Among 10 crystals of space group P31m, we look for one with an effective hole mass of 0.65 mₑ, to within 0.02 mₑ. Each candidate is calculated in turn, with PBEsol in VASP. From earlier calculations we already know the band gap of each candidate:

| candidate | band gap (eV) |
|---|---|
| Mg3ZnCd2Se3S3 | 1.551 |
| Cd5HgTe6 | 0.412 |
| AlGa5P6 | 1.395 |
| Al3Ga3Sb2As3P | 0.888 |
| Zn6Cd6Te2SeS9 | 0.645 |
| AlGa5N6 | 2.263 |
| Y5AlN6 | 1.589 |
| MgZn2Cd3Te6 | 1.052 |
| Mg3SeS2 | 3.000 |
| AlGa5As6 | 0.580 |

We can use a trend from earlier results. For crystals of space group P31m, the effective hole mass is mostly larger where the band gap is larger.

We begin with AlGa5N6, which gives 0.47 mₑ. The value is too low. Going to a larger band gap, the next candidate is Mg3SeS2 at 3.000 eV, giving 0.66 mₑ. That is within the tolerance, so the search is over.